## Screening crystals that contain phosphorus by density of states near the Fermi level

To find which of 14 crystals that contain phosphorus has a density of states near the Fermi level of 0.540 states/eV per atom, within 0.020 states/eV per atom, we run PBE+rVV10L calculations in VASP on one candidate at a time. We start from the volume per atom values of the candidates, which come from earlier calculations:

```
candidate  structure  volume per atom (Å³)
GeP3            R-3m                17.888
AsP4          I4/mmm                17.637
TaReMoP3         P-6                14.748
ZrZnP          P-62m                16.097
InP3            R-3m                20.273
SnP        rock salt                21.556
NbP          WC type                15.896
TaNbMoP3         P-6                15.370
ZrMoP2          Imm2                16.318
SnP3            R-3m                21.026
TaWMoP3          P-6                14.935
TaNbP2         P-6m2                15.936
Zn3P2          Pn-3m                18.364
Li2MnCoP2      P-4m2                13.316
```

Among crystals that contain phosphorus, a larger volume per atom mostly goes with a lower density of states near the Fermi level, according to earlier results. This helps us choose.

The calculation for TaWMoP3, the first candidate, gives 0.332 states/eV per atom. That is too low, so the next crystal should have a smaller volume per atom: Li2MnCoP2, with 13.316 Å³. It gives 0.552 states/eV per atom. This is the crystal we were looking for.